# Selecting from crystals of four elements by band gap

Which of 10 crystals of four elements has a band gap of 6.1 eV, to within 0.2 eV? To answer this, the band gap is calculated for one candidate at a time, with GLLB-SC in GPAW 26.7.0. The geometries were not relaxed with the method used here but beforehand with PBE.

The mean atomic mass of each candidate is known already. The values are these:

| candidate | structure | mean atomic mass (u) |
|---|---|---|
| CaSn2PbO6 | P4/mmm | 58.1 |
| NaLi3C2O6 | C2/m | 13.7 |
| Cs2TlBiBr6 | Fm-3m | 115.9 |
| SnPbSeS | R3m | 109.2 |
| MgCdC2O6 | R-3 | 25.7 |
| Zn2CdSeS2 | Imm2 | 64.4 |
| ZrHfPb2O6 | Pmm2 | 78.0 |
| Zn3CdSe2S2 | P3m1 | 66.3 |
| Al6Sb2AsP3 | C2 | 47.8 |
| Al2GaInN4 | P-42m | 36.8 |

For crystals of four elements, previous results indicate that the band gap is mostly smaller where the mean atomic mass is higher. The search makes use of this when choosing the next crystal.

The first candidate is Zn3CdSe2S2, whose band gap comes out as 1.6 eV. The result is below the target. We therefore move to a lower mean atomic mass and take MgCdC2O6 (25.7 u), which gives 6.2 eV. This crystal is therefore the one we were looking for, and no further candidates need checking.